Using PBE in CP2K 2026.2, I calculated the effective hole mass for one candidate at a time, to find which of 10 crystals of space group R3m reaches 0.267 mₑ within 0.060 mₑ. The structures were not relaxed in these calculations but had been relaxed with PBEsol before.

From earlier calculations, the minimum direct gap of every candidate is already known. The values are as follows.

| candidate | minimum direct gap (eV) |
|---|---|
| ZrHfPb2O6 | 3.007 |
| ScZnInO4 | 1.846 |
| Ga5As2P3 | 1.041 |
| Mg4Cd3Se3S4 | 1.244 |
| RbLiTaNbO6 | 2.398 |
| ScGaN2 | 2.317 |
| AlGa4As5 | 0.634 |
| Zn4Cd3Se3S4 | 0.772 |
| VAlC2 | 1.483 |
| AlGa4N5 | 2.037 |

For crystals of space group R3m, earlier results indicate that the effective hole mass is mostly larger where the minimum direct gap is larger. The choice of candidates followed this.

1. For AlGa4As5, the first candidate, the result was 0.099 mₑ.
2. As the value was too low, I moved to Ga5As2P3, whose minimum direct gap of 1.041 eV is larger. It gave 0.168 mₑ.
3. Joining the last two results by a straight line suggests a minimum direct gap of about 1.625 eV. I took VAlC2 (1.483 eV), the nearest of those left, and obtained 1.297 mₑ.
4. On a straight line through the two latest results, the target corresponds to a minimum direct gap of about 1.080 eV. Among the remaining crystals, Mg4Cd3Se3S4 is closest at 1.244 eV. It gave 0.450 mₑ.

I regret that the search ended without finding a crystal that meets the requirement. By the rule that guided it and by the results obtained, the minimum direct gap of the wanted crystal should fall between 1.041 eV and 1.244 eV. No untried candidate lies in that interval. Of all the crystals computed, Ga5As2P3 came closest, with 0.168 mₑ.